The question considered here is the strain along [100] under uniaxial stress at which TaNb2VC2 (Cm) attains a density of 9.175 g/cm³, with a tolerance of 0.004 g/cm³. Calculations with MACE-MPA-0, carried out in MACE 0.3.16, are used to answer it. Calculations are available only at 0, +1.2, +2.4 and +3.6 %.

The search begins at 0 %, where the result is 9.200 g/cm³. Stretching a crystal usually lowers its density, as is known. As the value so far is too high, the search continues with +1.2 %, which produces 9.175 g/cm³. With this result inside the tolerance, the search is complete after two runs.